## Selection from crystals of the Cu3Au type by linear thermal expansion coefficient at 300 K

To identify which of 9 crystals of the Cu3Au type reaches a linear thermal expansion coefficient at 300 K of 9.78 ×10⁻⁶/K within 0.50 ×10⁻⁶/K, the linear thermal expansion coefficient at 300 K is calculated candidate by candidate with PBEsol as implemented in VASP.

As a starting point, the bulk modulus of each candidate, as determined in earlier calculations, is shown below.

\begin{tabular}{lr}
\hline
candidate & bulk modulus (GPa) \\
\hline
Pt3Ru & 303.4 \\
NaPb3 & 38.8 \\
Ag3Sn & 101.2 \\
VRh3 & 287.6 \\
SrCa3 & 16.1 \\
TiPd3 & 208.3 \\
Al3Cu & 100.1 \\
PtIr3 & 363.7 \\
CaPb3 & 43.7 \\
\hline
\end{tabular}

Earlier results indicate that, within crystals of the Cu3Au type, the linear thermal expansion coefficient at 300 K mostly falls as the bulk modulus rises: those with a higher bulk modulus have a smaller linear thermal expansion coefficient at 300 K. The search was directed on this basis.

The first crystal examined is SrCa3, and its linear thermal expansion coefficient at 300 K is 20.71 ×10⁻⁶/K. This result is too high, so a crystal with a higher bulk modulus is taken next: TiPd3, with a bulk modulus of 208.3 GPa. It gives 10.06 ×10⁻⁶/K. This crystal is therefore the one that was sought, and the search was concluded after two runs.